The task is to find which of 10 films with (001) faces that contain copper has a surface energy of 1.27 J/m², within 0.05 J/m². Single-candidate runs with EAM in LAMMPS are used.

Earlier calculations give the following values of the mean nearest-neighbour distance for the candidates.

\begin{tabular}{lrrr}
\hline
candidate & crystal structure & film & mean nearest-neighbour distance (Å) \\
\hline
Co2NiCu2(001) & Immm & 6.2 Å & 2.48 \\
Co2Cu3(001) & Immm & 12.6 Å & 2.50 \\
Al4Cu(001) & Immm & 14.0 Å & 2.65 \\
Al5Cu(001) & P2/m & 13.3 Å & 2.64 \\
AlCu5(001) & P2/m & 12.6 Å & 2.55 \\
Zr2Cu(001) & I4/mmm & 5.5 Å & 2.78 \\
Al2Cu(001) & Immm & 12.4 Å & 2.61 \\
Ti2AlCu(001) & P2\_1/m & 22.5 Å & 2.66 \\
Ni2Cu3(001) & C2/m & 8.0 Å & 2.48 \\
AlCu3(001) & Pmmn & 9.1 Å & 2.51 \\
\hline
\end{tabular}

The selection uses a trend seen in earlier results for films with (001) faces that contain copper: a larger mean nearest-neighbour distance mostly comes with a lower surface energy. Starting with Ti2AlCu(001) gives 1.62 J/m². Since the result exceeds the target, the search turns to Zr2Cu(001), whose mean nearest-neighbour distance is larger, at 2.78 Å. Its result is 1.30 J/m². This is within the tolerance of the target, so this crystal is the one sought.